It is to be determined at which biaxial strain in the (001) plane the mean nearest-neighbour distance of NiPtSiGe (Pm) reaches 2.375 Å, within 0.001 Å. This is answered by calculations with PBE in GPAW. The available settings are limited to -2.4, -1.2, 0, +1.2 and +2.4 %, and no runs are possible at other values.

Starting at +2.4 %, the first result is 2.392 Å. Because stretching a crystal usually moves its atoms apart and the current value is too high, +1.2 % is chosen for the next run. It yields 2.389 Å. Since the last change brought the value closer but not yet to the target, a run at 0 %, beyond the previous setting, is carried out and yields 2.385 Å. From a linear estimate based on the last two results, the target is expected near -3.0 %. The closest setting that can be used is -2.4 %, where 2.375 Å is obtained. The target is thereby met within the tolerance, so no further runs are made.

The runs described in this section are collected below in the sequence in which they were made.

| strain (%) | mean nearest-neighbour distance (Å) |
|---|---|
| 2.4 | 2.392 |
| 1.2 | 2.389 |
| 0 | 2.385 |
| -2.4 | 2.375 |